## Matching a required minimum direct gap within crystals that contain antimony

This memo covers a search through 11 crystals that contain antimony for a minimum direct gap of 3.11 eV, with a tolerance of 0.10 eV. I run r2SCAN+rVV10 calculations in VASP 6.6.1 on one candidate at a time. The crystal structures were relaxed beforehand with r2SCAN.

For each candidate I already have the mean atomic mass:

```
candidate     structure  mean atomic mass (u)
NaMgSb           P4/nmm                 56.35
Al2GaInSb3As         Pm                 84.84
AgSbO3              R-3                 55.53
NbSbO4           Pna2_1                 46.44
GaSb           wurtzite                 95.74
Ga4SbAs2P         P-42m                 72.68
AlGa2InSb4          R3m                 96.04
KSbO3               R-3                 41.77
NaCdSb           P4/nmm                 85.72
GaSb               R-3m                 95.74
AlIn2Sb2As        I-4m2                 95.84
```

Earlier results for crystals that contain antimony show that those with a higher mean atomic mass mostly have a smaller minimum direct gap. This relation guides the choice among the candidates.

The first candidate is GaSb (wurtzite), with a minimum direct gap of 0.38 eV. Since the result is below the target, I picked a crystal with a lower mean atomic mass: NbSbO4, at 46.44 u. It gives 3.05 eV. That is within tolerance of the target, so this is the crystal the search was for.